Among 16 crystals that contain carbon, one with a density of 3.37 g/cm³ is sought. The tolerance is 0.30 g/cm³. Candidates are calculated one after another with PBEsol in the unnamed code.

Each candidate appears below with its known mean atomic mass.

```
candidate    structure  mean atomic mass (u)
Cr3C2             Cmcm                  36.0
Co2C              Pnnm                  43.3
Ti2GeC        P6_3/mmc                  45.1
Ti3AlC           Pm-3m                  36.5
Nb2AsC        P6_3/mmc                  68.2
SiC        zinc blende                  20.0
SiC              Pm-3n                  20.0
H7C2SN              Cc                   7.0
TiC          rock salt                  29.9
Lu3SnC           Pm-3m                 131.1
ScAl3C3       P6_3/mmc                  23.1
H6C2SO2           Cmcm                   8.6
Na2CO3            C2/m                  17.7
Mo2C              Pbcn                  68.0
Zr2AlC        P6_3/mmc                  55.4
Ti3SiC2       P6_3/mmc                  32.6
```

For crystals that contain carbon, earlier results link mean atomic mass and density. A higher value of one mostly comes with a higher value of the other. The choice of candidates follows this. A first calculation for TiC yields a density of 5.03 g/cm³. The value is above the target. The next candidate should have a lower mean atomic mass. H6C2SO2 has 8.6 u, and it gives 1.44 g/cm³. This is below the target. The next crystal is ScAl3C3, whose mean atomic mass of 23.1 u is higher. It gives 3.34 g/cm³. The target of 3.37 g/cm³ is reached within the tolerance. This crystal is the answer, found after three runs.